Among 9 crystals of four elements, we looked for a band gap of 0.79 eV, within 0.10 eV. The band gap was computed with HSE06 in VASP 6.6.1 for one candidate at a time. All structures were first relaxed with PBE.

The known mean atomic mass of every candidate is listed below.

| candidate | structure | mean atomic mass (u) |
|---|---|---|
| TiSi2SnO8 | Pm | 29 |
| CuAg2Br2Cl | P3m1 | 79 |
| TaV2SbO10 | Pm | 40 |
| CaHgSnSe3 | P-6 | 99 |
| Sr2TlAsI2 | P-6m2 | 118 |
| GaIn2SbN2 | P3m1 | 75 |
| ZrTiPb2O6 | Imm2 | 65 |
| ScAlBN3 | P3m1 | 21 |
| KLaTi2O6 | Amm2 | 37 |

Among crystals of four elements, a higher mean atomic mass mostly goes with a smaller band gap, according to earlier results. This trend guided the search. The first candidate is TaV2SbO10. Its band gap is 2.84 eV. To lower the result, we chose CuAg2Br2Cl, whose mean atomic mass is higher (79 u). This gives 1.70 eV. The linear estimate for the mean atomic mass is 110 u. Among those left, Sr2TlAsI2 is closest, at 118 u. Its value is 0.71 eV. Its value matches 0.79 eV within the tolerance, so this crystal is the one we looked for.